For TiTaC2 (R-3m), I searched for the biaxial strain in the (0001) plane that gives a mean nearest-neighbour distance of 2.149 Å, within 0.003 Å. The runs used PBEsol in VASP 6.6.1. At the moment the only settings I can compute are -3, -1.5, 0, +1.5 and +3 %.

The first run, at +1.5 %, gives 2.197 Å. Right now the value is too high. Since stretching a crystal usually moves its atoms apart, I moved to -1.5 %. The value there is 2.164 Å. A straight line through the last two runs reaches the target at about -2.9 %. The nearest available setting is -3 %, which gives 2.149 Å. That result meets the target within the tolerance. No further runs are needed.